I search 12 films that contain selenium for an electron affinity of 3.033 eV, allowing 0.080 eV. One candidate at a time, I compute the electron affinity with PW91 in SIESTA. All structures were first relaxed with PBEsol, and I used them as they were.

The table below shows the band gap for every candidate, taken from earlier calculations.

```
candidate          crystal structure    film  band gap (eV)
HgCdSe2(11-20)                  P3m1   4.3 Å          2.069
Pb5Se4S(110)                  I4/mmm   9.1 Å          0.768
Pb5Te2Se2S(11-20)                R3m   4.4 Å          1.478
CsRbSe(100)                   P4/nmm   8.6 Å          1.696
Cd5SeS4(11-20)                   R3m   6.2 Å          1.936
Sn2SeS3(110)                    Imm2  10.5 Å          0.648
AlInSe3(11-20)                   R3c  13.3 Å          0.884
Pb5TeSeS3(11-20)                 R3m   4.3 Å          1.627
MgSe(11-20)                 wurtzite   4.2 Å          3.349
GaCuSe2(110)                   I-42d   5.9 Å          0.674
PtTeSe(11-20)                   P3m1   3.9 Å          0.179
Ca2Ge2Te3Se3(010)                 Cm   4.8 Å          1.312
```

In earlier results for films that contain selenium, the electron affinity is mostly smaller when the band gap is larger. This tells me which candidate to try.

The first candidate is Ca2Ge2Te3Se3(010). Its electron affinity is 3.632 eV. The value is too high, so the next candidate is CsRbSe(100), with a larger band gap of 1.696 eV. It yields 1.037 eV. A straight line through the last two results puts the target at a band gap of about 1.401 eV. Of the crystals left, Pb5Te2Se2S(11-20) comes nearest (1.478 eV), and it gives 3.224 eV. I draw a straight line through the last two results. It meets the target at a band gap near 1.497 eV, so I take Pb5TeSeS3(11-20), with 1.627 eV, and get 3.056 eV. That matches the target of 3.033 eV within the tolerance, so I stop here.